This search finds the strain along [100] under uniaxial stress for which the static permittivity of TiO2 (I4_1/amd) equals 49.9 within 0.5. Calculations: r2SCAN, the unnamed code. The search is limited to -0.75, 0, +0.75 and +1.5 %. Runs at other settings are not possible.

Starting at +1.5 % yields 54.6.

The first run used an end setting and gave a value that was too high. Only settings on one side remain. The next is 0 %, which gives 46.8.

A straight line through the last two runs reaches the target near +0.60 %. The closest available setting is +0.75 %, which gives 49.9.

The run at +0.75 % gives 49.9, which meets the target of 49.9. In all, three runs were needed.